Finding the strain along [100] under uniaxial stress that gives AlGa4As5 (Imm2) the wanted mean nearest-neighbour distance

The question is simple to state: what strain along [100] under uniaxial stress gives AlGa4As5 (Imm2) a mean nearest-neighbour distance of 2.4834 Å, to within 0.0005 Å? Calculations with SevenNet-0 in SevenNet provide the answer. The settings at which I am able to carry out runs are -2.25, -1.5, -0.75 and 0 %.

My first run is at −2.25 %. The result is 2.4738 Å. My result is too low at this point. Since stretching a crystal usually moves its atoms apart, the next setting should be −0.75 %. It gives 2.4813 Å. A linear estimate based on the last two runs gives about −0.33 %. Since 0 % is the nearest setting available, I run it and find 2.4835 Å. This is within the tolerance, so the search ends here.